Calculations with MACE-MPA-0 in MACE 0.3.16 were performed for one candidate at a time, in order to identify among 14 crystals of space group P-3m1 that contain antimony one whose density is 3.881 g/cm³, within 0.200 g/cm³. The mean atomic mass of each candidate is already known and is listed below.

| candidate | mean atomic mass (u) |
|---|---|
| LiSbTe2 | 96 |
| TiMnSb2 | 87 |
| ZnFe2HgSb4 | 108 |
| EuCd2SbAs | 115 |
| SrMg2Sb2 | 76 |
| CaMg2Sb2 | 66 |
| BaCd2Sb2 | 121 |
| EuMg2Sb2 | 89 |
| GaIn2SbAs2 | 95 |
| NiCuSb2 | 91 |
| BaMg2Sb2 | 86 |
| SrCu2Sb2 | 92 |
| Sc3Sb2S | 68 |
| Y3Sb2S | 90 |

The selection was guided by earlier results for crystals of space group P-3m1 that contain antimony, in which a higher mean atomic mass is mostly accompanied by a higher density.

The search was begun with Y3Sb2S, for which 5.567 g/cm³ was obtained. As the value exceeded the target, Sc3Sb2S, whose mean atomic mass is lower at 68 u, was calculated next and gave 4.972 g/cm³. A crystal with a lower mean atomic mass was needed after this high value, and CaMg2Sb2, at 66 u, was calculated, giving 3.811 g/cm³. The result matches the target of 3.881 g/cm³, and the search among the crystals was ended.